This section searches 12 crystals of space group Cc for a band gap of 0.595 eV within 0.100 eV, calculating one candidate after another with LDA in SIESTA. Crystal structures were relaxed beforehand with PBEsol. Known mean atomic mass of the candidates:

| candidate | mean atomic mass (u) |
|---|---|
| AlGa2As3 | 65 |
| GaSbSe3 | 86 |
| BiSbSe3 | 114 |
| Cu2SnS3 | 57 |
| ScSbSe3 | 81 |
| YSbSe3 | 90 |
| HfSiN2O | 50 |
| Nb4AsP3 | 67 |
| InSbSe3 | 95 |
| GeSeS | 61 |
| Ge2SiN4 | 33 |
| SiO2 | 20 |

The choice is guided by earlier results for crystals of space group Cc, in which a higher mean atomic mass was mostly accompanied by a smaller band gap. Run 1: Ge2SiN4, 2.643 eV. Since the value lies above the target, GeSeS is chosen for its higher mean atomic mass of 61 u. It yields 1.726 eV. A linear estimate gives about 96 u for the mean atomic mass required. Among the candidates not yet calculated, InSbSe3 is closest at 95 u. Its result is 0.635 eV. The tolerance is met, and this crystal is the one looked for. The search took three runs.